Zn2Cd2SeS3 (P3m1): setting the volume per atom with the biaxial strain in the (0001) plane

We want to find the biaxial strain in the (0001) plane at which Zn2Cd2SeS3 (P3m1) has a volume per atom of 24.34 Å³, give or take 0.02 Å³. To find it, we run MACE-MPA-0 calculations in MACE. The available settings are limited to 0, +0.5, +1 and +1.5 %.

We start at 0 % and get 24.03 Å³.

Our current value is too low, and stretching a crystal usually gives it more volume. The search therefore moves to +0.5 %, which gives 24.19 Å³.

Drawing a straight line through the last two results, we expect the target near +0.97 %. We take the closest available setting, +1 %, and get 24.35 Å³.

This is close enough to the target, and no further runs are needed.